At what biaxial strain in the (110) plane would the in-plane stress of KCoO2 (P4/nmm) reach -3.523 GPa, within 0.300 GPa? Calculations with PBEsol in VASP were used to find out. Only a fixed set of settings was available for the simulations: -2, -1, +1 and +2 %.

A first calculation at +2 % yielded 2.699 GPa. The value so far was too high. Since more stretching needs more tensile stress, the next run used +1 %, which gave 1.439 GPa. According to a linear estimate from the last two points, the target lay at about -2.9 %. The run at -2 %, the nearest setting, gave -3.422 GPa. This matched -3.523 GPa closely enough, and the search was complete.